The question is at which biaxial strain in the (001) plane the minimum direct gap of Si (C2/m) reaches 0.76 eV, within 0.02 eV. Calculations with r2SCAN in the unnamed plane-wave code provide the answer. Only the settings -0.8, 0, +0.8 and +1.6 % can be examined, as the runs are restricted to these values.

At -0.8 %, the initial run yields 0.82 eV. With the first run placed at one end of the range of settings and its result too high, the remaining candidates all lay on one side, and the following run, at 0 %, gave 0.72 eV. Although the target of 0.76 eV lies between the values obtained at the neighbouring settings -0.8 % and 0 %, neither value is within the tolerance, so the search found no setting. The nearest result, 0.72 eV, belongs to 0 %, and interpolating along a straight line gives about -0.32 % as the point where the target would be reached.